This section searches 12 crystals that contain hafnium for a density of 12.2 g/cm³ within 0.2 g/cm³, calculating one candidate at a time with r2SCAN in VASP.

For all candidates the mean atomic mass is available in advance. It is listed below.

```
candidate,structure,mean atomic mass (u)
ZrHf2GeO8,Cmmm,54
ZrHfTi2N4,C2/m,53
HfW2SnO10,Pm,59
Hf2Cd,I4/mmm,156
HfTi3Si4,P2_1/m,54
HfTiNbN3,Imm2,60
HfSnPb2O6,I4mm,81
Hf3Nb3C4,P3m1,86
Hf2Nb2Mo2C5,Cm,72
Hf3Sb2,R-3m,156
HfSiGeSnO8,Cmmm,44
ZrHfTi2Si4,Pmmm,60
```

The selection relies on a trend found earlier for crystals that contain hafnium: a higher mean atomic mass mostly accompanies a higher density. ZrHfTi2N4 is calculated first and gives 8.2 g/cm³. Since the value is too low, the search moves to a higher mean atomic mass and takes Hf2Cd (156 u), which yields 12.1 g/cm³. The crystal sought has thereby been found, after two runs in total.